Here we're looking for the pressure that gives ZrH2 (I4/mmm) a volume per atom of 8.41 Å³, within 0.04 Å³. The calculations are done with PBEsol in VASP. We can only run it at 0, 5, 10 and 15 GPa, so those are the settings to pick from.

Starting at 15 GPa, we get 8.15 Å³. So far the result is too low. The physics helps here: pressure lowers the volume per atom. Following that, we pick 10 GPa, which comes out at 8.38 Å³. That lands inside the tolerance around the target of 8.41 Å³, so we stop.